**Finding a prescribed mean nearest-neighbour distance within crystals of space group C2/m that contain tin**

Among 10 crystals of space group C2/m that contain tin, we seek one with a mean nearest-neighbour distance of 2.5847 Å (within 0.0200 Å). Candidates are calculated singly, with MACE-MPA-0 in MACE 0.3.16, until one meets this. For each candidate we already know the mean atomic mass, as listed below.

```
candidate,mean atomic mass (u)
Sr2TiSnO6,43.78
ZrPtSn2Se8,96.29
SiGe2Sn,73.01
Ni3Sn2Sb2,93.86
Hf5SnN6,91.27
TiSn3Te4S4,86.89
Ni3Au2Sn2,115.35
TiPtSn2Se8,92.68
HfPtSn2Se8,103.56
ZrWSn2S8,64.08
```

Among crystals of space group C2/m that contain tin, a higher mean atomic mass has mostly gone together with a larger mean nearest-neighbour distance in earlier results, and this is used to choose among the candidates.

The search begins with Hf5SnN6, for which the calculation gives 2.2468 Å. As the result lies below the target, the next choice is Ni3Au2Sn2, with a higher mean atomic mass of 115.35 u. It gives 2.5914 Å. This crystal is therefore the one we were looking for, and no further candidates need checking.